In this section, 13 crystals of space group C2/m were searched for one with a density of 11.8 g/cm³ to within 0.3 g/cm³. The runs were made one after another with SCAN in VASP 6.6.1.

Before the search, the mean atomic mass of every candidate was available. These values are listed in the table that follows.

```
candidate,mean atomic mass (u)
YAl6GaN8,27.0
Al13Os4,65.4
Sr2SO5,35.9
Pb3Te2Se,159.3
TaWSiC,101.2
Sr2TaBiO6,66.1
ZnSnO3,46.4
FeCo2Pt,92.2
ZrHf5C6,88.0
ZrTi5N6,34.6
TiO,31.9
Ca2TaBiO6,56.6
Ba2TaBiO6,76.1
```

Among crystals of space group C2/m, a higher mean atomic mass had mostly gone with a higher density in earlier results. The choice of candidates followed this trend. A first calculation, for ZrTi5N6, gave a density of 5.8 g/cm³. The result fell short of the target, and a candidate with a higher mean atomic mass was chosen, TaWSiC at 101.2 u. This gave 13.1 g/cm³. A linear estimate from the last two results placed the target near a mean atomic mass of 89.3 u. The closest remaining candidate was ZrHf5C6, with 88.0 u, which gave 11.8 g/cm³. This result met the target of 11.8 g/cm³ within the tolerance, so the crystal sought had been identified after three runs.